## Looking through crystals of space group P4/mmm for a set value of volume per atom

The question is which of 10 crystals of space group P4/mmm has a volume per atom of 13.15 Å³, to within 0.60 Å³. The volume per atom is calculated for one candidate at a time with PET-OMat-S in UPET.

The mean atomic mass is available for all the candidates, as follows.

```
candidate   mean atomic mass (u)
In2Co                      96.19
ZnRu2Sn                    96.56
Rb6BiAs                    99.59
CaHfAg2Sn4                113.64
InSn                      116.76
Li2TiAu                    64.68
GaCo2NiN                   52.06
Cu3Ru                      72.93
HfCdSeO2                   80.37
Cu7Ir                      79.63
```

Previous results suggest that, for crystals of space group P4/mmm, the volume per atom is mostly larger where the mean atomic mass is higher. Candidates are picked with this in mind.

First up is In2Co, which gives 19.77 Å³. Too high. Moving to a lower mean atomic mass, we try Cu7Ir (79.63 u), which gives 12.22 Å³. A straight line through the last two results puts the target at a mean atomic mass of about 81.67 u. Of those left, HfCdSeO2 (80.37 u) is nearest, and it gives 18.33 Å³. No match found over three runs. The search rule, taken with the results to date, points to a mean atomic mass between 79.63 u and 80.37 u for the crystal we are after. None of the candidates not yet tried lies in that interval. The closest was Cu7Ir, at 12.22 Å³.